## Finding the biaxial strain in the (001) plane at which ZrSO (P4/nmm) reaches a target minimum direct gap

For ZrSO (P4/nmm), which biaxial strain in the (001) plane brings the minimum direct gap to 0.68 eV, within 0.01 eV? We calculate it with PBE, using VASP. Only -1.5, -0.75, 0, +0.75 and +1.5 % are possible settings for a run here.

The first run, at 0 %, gives 0.79 eV.

Too high, and with a single point the direction is unclear. A second run at -0.75 % gives 0.73 eV.

A straight line through the last two runs reaches the target at about -1.37 %. The nearest available setting is -1.5 %, and it gives 0.68 eV.

That lands within the tolerance around the target 0.68 eV, and we stop.